Here the question was which of 11 crystals that contain nickel reaches a maximum atomic spin moment of 1.2 μB, to within 0.1 μB. The candidates were done one after another with rev-vdW-DF2 in VASP. For the crystal structures, a relaxation with another method, PBEsol, was done first.

From earlier calculations, the density of states near the Fermi level of each candidate is already known:

```
candidate    structure  DOS within 0.2 eV of the Fermi level (states/eV per atom)
NiPt            P4/mmm                                                      1.565
CoNiPtRu          Pmmm                                                      1.680
Fe3CoNiPd         Amm2                                                      0.870
NiAg              R-3m                                                      0.967
FeCoNi            P3m1                                                      1.298
Fe2Co3Ni3         Pmmm                                                      0.839
NbNi4Sn          F-43m                                                      0.847
MnGaNi2        Heusler                                                      0.678
Mn3Ni3AsP2         P-6                                                      0.626
CoNi             Fd-3m                                                      1.073
Fe2CoNi3Pd2       C2/m                                                      0.755
```

For crystals that contain nickel, earlier results suggest a trend: the density of states near the Fermi level and the maximum atomic spin moment tend to move in opposite directions, so those with a higher density of states near the Fermi level mostly have a smaller maximum atomic spin moment. This guides which one to pick.

1. Starting with FeCoNi, the calculated maximum atomic spin moment is 2.3 μB.
2. The value is too high. Going to a higher density of states near the Fermi level leads to CoNiPtRu at 1.680 states/eV per atom, which gives 1.2 μB.

This is close enough to the target of 1.2 μB, so the search ends here, after two runs.